### Target effective electron mass within a group of crystals of 5 elements

Target: an effective electron mass of 0.58 mₑ, within 0.02 mₑ. Candidates: 11 crystals of 5 elements. Each is calculated in turn with PBEsol in Quantum ESPRESSO 7.5. Known band gap, taken from earlier calculations, per candidate:

```
candidate       structure  band gap (eV)
La4Cu2AgAuSe8          P2          0.943
Cs2H2SeSO8             Pc          4.059
Zn3AlGa2In3O12         Cm          1.399
BaLi2MgAs2O8          P-3          3.917
Ba3GeSnB6O16           P1          3.423
Mg2Zn2SiSnO8         Imm2          1.893
ScZn2GaIn2O8           Pm          1.605
ZnGa2In2CdO8           Pm          0.876
MgZnGa2In2O8           Pm          1.558
HfSi2Ge2Sn3O16         P1          2.989
KBaGeO3F            P-6m2          2.877
```

Trend for crystals of 5 elements: larger band gap, mostly larger effective electron mass. Used to guide the search.

Mg2Zn2SiSnO8 is calculated first. It gives 0.28 mₑ.

Too low. Next is a crystal with a larger band gap, HfSi2Ge2Sn3O16 at 2.989 eV. Result: 0.59 mₑ.

This is the one that was looked for, with the target of 0.58 mₑ met.